The aim is to find the share of Ti replaced by Zr at which the volume per atom of TiO (P-62m) reaches 12.39 Å³, to within 0.08 Å³. This is answered with AM05 calculations in VASP. Calculations can be run only at the following settings: 0, 16.7, 50, 83.3 and 100 %.

The first run, at 83.3 %, gives 12.16 Å³. This is below the target, and a single run does not show which way to move, so a second run is made at 50 %. It gives 11.43 Å³. On a linear estimate from the two most recent runs, the target lies near 94 %. A run at 100 %, the nearest available setting, gives 12.58 Å³. The target of 12.39 Å³ falls between the results for 83.3 % and 100 %, two neighbouring settings, and outside the tolerance of both. The search therefore closes with no setting found. The nearest result is 12.58 Å³, from 100 %, and a straight-line estimate places the target at about 92 %.